At which biaxial strain in the (0001) plane does the volume per atom of ScAlN2 (R-3m) come to 10.220 Å³, within 0.030 Å³? This was determined from PBE calculations performed in SIESTA. Runs are available at -1, 0, +1 and +2 % and at no other settings.

We began at 0 %, which yielded 10.042 Å³.

The value obtained so far was too low. Since stretching a crystal usually gives it more volume, the next run used +2 %, which gave 10.384 Å³.

A linear estimate based on the last two runs places the target near +1.0 %. We therefore calculated at +1 %, the closest available setting, and obtained 10.213 Å³.

The result is within the tolerance, and no further runs were needed. In total the search took three runs.

All of the runs discussed so far are collected in the following table, in the sequence in which they were performed.

| strain (%) | volume per atom (Å³) |
|---|---|
| 0 | 10.042 |
| 2 | 10.384 |
| 1 | 10.213 |